# Adjusting thickness of a hydrogen-capped film with (110) faces to reach a target electron affinity in SiGe (zinc blende)

The question is at which thickness of a hydrogen-capped film with (110) faces the electron affinity of SiGe (zinc blende) reaches 3.200 eV, within 0.010 eV. We answer it with PBE calculations in Quantum ESPRESSO 7.5. Keep in mind that the calculations are available at 6, 7.9, 9.9 and 11.9 Å and at no other settings.

Starting at 9.9 Å, we obtain 3.433 eV.

That is too high, and a single run does not tell us which way to move. A second run at 11.9 Å gives 3.486 eV.

The last change took us further from the target. Running instead at 7.9 Å, on the opposite side, gives 3.349 eV.

Right direction, not far enough. At 6 Å, further along, we get 3.201 eV.

That result is close enough to the target, and the search ends.